This search fixes the biaxial strain in the (0001) plane for which TiTaC2 (R-3m) reaches an in-plane stress of 14.8 GPa, give or take 2.0 GPa. Calculations: PET-OMat-S, UPET 0.3.1. The setup allows runs at -3, -1.5, +1.5 and +3 % and at no other settings.

First run at -3 %: -17.9 GPa. The value so far is too low. Since more stretching needs more tensile stress, the next run moves to -1.5 %, which gives -8.4 GPa. From the last two runs a straight line gives roughly +2.2 %. We take +1.5 % as the nearest setting. Result: 8.2 GPa. Drawing a straight line through the last two points puts the target near +2.7 %. At +3 %, the nearest option, we obtain 15.7 GPa. The value is close enough to 14.8 GPa, so the search closes after four runs.